# Searching among crystals that contain cadmium for a target band gap

Which of 8 crystals that contain cadmium has a band gap of 1.04 eV, within 0.05 eV? To answer this, the band gap was calculated one candidate at a time using PBEsol+D3(BJ) in GPAW. The geometries were not relaxed as part of these calculations, but had been relaxed beforehand with HSE06.

The table below lists the known mean atomic mass of all the candidates.

<table>
<tr><th>candidate</th><th>structure</th><th>mean atomic mass (u)</th></tr>
<tr><td>CdHg2C3N6</td><td>C2/m</td><td>53</td></tr>
<tr><td>InCdAgSe3</td><td>Cm</td><td>95</td></tr>
<tr><td>MgCdS2</td><td>P3m1</td><td>50</td></tr>
<tr><td>CdAg2SiSe2S2</td><td>C2</td><td>72</td></tr>
<tr><td>CdCN2</td><td>R-3m</td><td>38</td></tr>
<tr><td>Cd2HgC3N6</td><td>C2/m</td><td>45</td></tr>
<tr><td>Mg2Cd3Te3Se2</td><td>Cm</td><td>93</td></tr>
<tr><td>CdSiAs2</td><td>I-42d</td><td>73</td></tr>
</table>

Earlier results for crystals that contain cadmium show that those with a higher mean atomic mass mostly have a smaller band gap, and this trend was used to guide the choice of candidates.

I started with Mg2Cd3Te3Se2, and its band gap comes out as 0.97 eV.

Since the result is too low, I chose a crystal with a lower mean atomic mass next, namely CdSiAs2 (73 u), and it gives 0.55 eV.

Contrary to the rule of thumb, the result for CdSiAs2 went away from the target, showing that the mean atomic mass is not all that counts, and so the search carries on. Because the last result is too low, CdHg2C3N6 was taken next, as its mean atomic mass of 53 u is lower, and the calculation gives 1.04 eV.

This meets the target of 1.04 eV within the tolerance, so the search ends with this crystal after three runs.